The task is to find the pressure at which BaCrSb2 (I4/mmm) has a density of states near the Fermi level of 0.656 states/eV per atom, within 0.004 states/eV per atom. The calculations are carried out with PBEsol in VASP 6.6.1. The set of available settings is limited to 0, 1.5, 3, 4.5 and 6 GPa.

We start at 3 GPa, which gives 0.697 states/eV per atom. That value is too high, but a single run does not show in which direction to move. A second run at 4.5 GPa gives 0.676 states/eV per atom. From a straight line through the two most recent points, the target lies near 5.9 GPa. At 6 GPa, the nearest available setting, the result is 0.655 states/eV per atom. That is within the tolerance, so the search finishes after three runs.

The table below lists every run described above, in the order in which they were carried out.

| pressure (GPa) | DOS within 0.2 eV of the Fermi level (states/eV per atom) |
|---|---|
| 3 | 0.697 |
| 4.5 | 0.676 |
| 6 | 0.655 |